At which pressure does the volume per atom of ZrO2 (fluorite) reach 10.23 Å³, within 0.03 Å³? We answer this with calculations using PBEsol in ABINIT. Only the following settings can be used in a run: 0, 4, 8, 12 and 16 GPa.

The first run, at 0 GPa, gives 10.81 Å³.
The next run uses 4 GPa and gives 10.65 Å³. This choice follows from two facts: the value so far is too high, and pressure lowers the volume per atom.
A linear estimate from the last two runs puts the target near 14.5 GPa. We use the closest available setting, 16 GPa. It gives 10.22 Å³.
The value is close enough to the target of 10.23 Å³, so no further run is needed.